### A target effective electron mass among crystals of three elements

The search here runs through 14 crystals of three elements, looking for an effective electron mass of 0.082 mₑ within 0.020 mₑ. Each candidate is calculated in turn with PBE+D3(BJ), using SIESTA.

Earlier calculations already give the minimum direct gap of each candidate, as the table shows.

| candidate | minimum direct gap (eV) |
|---|---|
| Mg2SiO4 (spinel) | 4.772 |
| Mg3GeO4 (Cmmm) | 2.257 |
| MgZn3Te4 (Pmm2) | 1.524 |
| Na2Cd3Te4 (P-43m) | 1.101 |
| ZnSnO3 (R3c) | 1.044 |
| MgGeN2 (R-3m) | 2.574 |
| Li3AlH6 (R-3) | 3.960 |
| MgZn3O4 (P-43m) | 1.442 |
| Mg3HgO4 (Cmmm) | 1.221 |
| MgZnO2 (P4/mmm) | 2.821 |
| ZnHgS2 (P3m1) | 0.595 |
| Si2CN4 (Aea2) | 4.223 |
| AgBiO2 (R-3m) | 1.995 |
| Mg2AsCl (P3m1) | 1.367 |

A useful pattern holds for crystals of three elements in earlier results: a larger minimum direct gap mostly comes with a larger effective electron mass.

To begin, ZnSnO3 is calculated. Its effective electron mass is 0.183 mₑ.

Above the target, then. Next in line is ZnHgS2, chosen for its smaller minimum direct gap of 0.595 eV, and it gives 0.085 mₑ.

This is the crystal the search was looking for, found after two runs.